A screen of elemental crystals for a target density of states near the Fermi level

Using revPBE+D3(BJ) in CP2K, we went through 9 elemental crystals one candidate at a time, looking for one with a density of states near the Fermi level of 0.26 states/eV per atom, within 0.01 states/eV per atom.

The following table collects the mean nearest-neighbour distance for each candidate, as obtained in earlier calculations.

```
candidate	structure	mean nearest-neighbour distance (Å)
Ag	hcp	2.8655
Tl	hcp	3.4046
Sn	fcc	3.3476
Ag	fcc	2.8636
Au	fcc	2.8807
La	hcp	3.7226
Cd	hcp	2.9464
Al	fcc	2.7725
In	hcp	3.2966
```

We are guided by earlier results for elemental crystals, in which a larger mean nearest-neighbour distance mostly came with a higher density of states near the Fermi level.

Calculating Au first, we find a density of states near the Fermi level of 0.28 states/eV per atom.

The result exceeds the target, which points to a smaller mean nearest-neighbour distance. We therefore take Ag (hcp) (2.8655 Å) and obtain 0.28 states/eV per atom.

This is too high, so we turn to a crystal with a smaller mean nearest-neighbour distance: Ag (fcc), whose mean nearest-neighbour distance is 2.8636 Å. It gives 0.26 states/eV per atom.

This meets the target of 0.26 states/eV per atom within the tolerance, so the search ends with this crystal.